**The density of states near the Fermi level we want: a search through crystals of space group P3m1**

The task is to find, among 11 crystals of space group P3m1, one whose density of states near the Fermi level is 0.30 states/eV per atom, within 0.01 states/eV per atom. I calculate candidates one by one with MS2 in GPAW. The geometries are those relaxed with rev-vdW-DF2, a separate step with another method.

The mean atomic mass is known for all candidates, as listed below.

```
candidate,mean atomic mass (u)
ReWTe3Se,138.64
InGe2SbTe5,113.32
InBAsN,53.64
B2TeC,40.31
ZrGe2PbTe5,120.19
Si3Ge2Sn2C3,50.30
SnGeSiC,57.86
Si2SnPbC2,67.68
GePbTeC,104.86
GeSnPbC,102.64
GaGe2SbTe5,108.30
```

I let earlier results for crystals of space group P3m1 guide the choice. In those, the density of states near the Fermi level is mostly higher where the mean atomic mass is higher.

I start with SnGeSiC, which gives 0.17 states/eV per atom. The value is too low. Next is GeSnPbC, with a higher mean atomic mass of 102.64 u, and it gives 0.30 states/eV per atom. That is within the tolerance, so this is the crystal the search was for.